# Identifying a crystal with the required mean nearest-neighbour distance among crystals of space group R-3m

The aim is to identify which of 13 crystals of space group R-3m has a mean nearest-neighbour distance of 2.28 Å, within 0.02 Å. The mean nearest-neighbour distance is calculated for one candidate at a time, using MACE-MPA-0 in MACE 0.3.16. The following table lists the candidates and their known mean atomic mass.

```
candidate   mean atomic mass (u)
Mg3ZnO4                    25.29
LiNbN2                     31.96
SiGe                       50.36
Al2Ga2CoAu                 74.89
Li3NbGa3O8                 30.06
ZrTaC2                     74.05
In2Fe3Mo3                  85.63
ZrTiN2                     41.78
YIn3N4                     61.17
Na2ICl                     52.08
NaCrS2                     34.78
ZrNbC2                     52.04
TiTaAl3Co3                 60.82
```

Earlier results for crystals of space group R-3m show that those with a higher mean atomic mass mostly have a larger mean nearest-neighbour distance. This relation is used to guide the choice of candidates.

The first calculation is carried out for ZrTiN2 and yields a mean nearest-neighbour distance of 2.19 Å. This is too low, so a crystal with a higher mean atomic mass is chosen next: ZrNbC2, with a mean atomic mass of 52.04 u. It gives 2.28 Å. The value agrees with the target of 2.28 Å within the tolerance, so this crystal is the one being looked for.